**Looking among point defects in crystals that contain tungsten for a given defect formation energy**

Among 9 point defects in crystals that contain tungsten, I want the one whose defect formation energy comes to 2.4 eV within 0.2 eV. The defect formation energy is calculated with PET-OMat-S+D3(BJ) in UPET 0.3.1, candidate by candidate. The maximum shift of a host atom of every candidate is known from earlier calculations. I list them here.

| candidate | crystal structure | defect | max. shift of a host atom (Å) |
|---|---|---|---|
| W2Mo2Se5S3 | P3m1 | W-on-Mo antisite (next to 3 S and 3 Se), cell of 36 atoms | 0.01 |
| W3MoS8 | Imm2 | S vacancy (site 4 of 4), cell of 23 atoms | 0.04 |
| WMoTeSe3 | P3m1 | Se vacancy (site 1 of 3), cell of 23 atoms | 0.05 |
| WMo3Se8 | P-6m2 | Se vacancy (site 3 of 4), cell of 35 atoms | 0.08 |
| W3MoSe7S | P3m1 | Se-on-W antisite (site 2 of 3), cell of 36 atoms | 0.17 |
| W2TeSe3 | P3m1 | Te vacancy, cell of 23 atoms | 0.09 |
| WMoTe2Se2 | P3m1 | Te-on-Se antisite (next to 3 Mo), cell of 24 atoms | 0.06 |
| W2SeS3 | P3m1 | S-on-W antisite (next to 6 S), cell of 24 atoms | 0.12 |
| CrWSe2S2 | P3m1 | S vacancy (next to 3 W), cell of 23 atoms | 0.05 |

For point defects in crystals that contain tungsten, earlier results suggest that the defect formation energy is mostly higher where the maximum shift of a host atom is larger. I pick candidates on that basis.

1. For the S-on-W antisite in W2SeS3, the first candidate, the defect formation energy is 5.9 eV.
2. Since the value is too high, I pick the W-on-Mo antisite in W2Mo2Se5S3, whose maximum shift of a host atom is smaller at 0.01 Å. Result: 0.3 eV.
3. Too low. I switch to a larger maximum shift of a host atom, choosing the Te-on-Se antisite in WMoTe2Se2 at 0.06 Å: 0.6 eV.
4. Since the value is too low, I pick the Te vacancy in W2TeSe3, whose maximum shift of a host atom is larger at 0.09 Å. Result: 2.5 eV.

The search ends with the Te vacancy in W2TeSe3 at 2.5 eV, in four runs.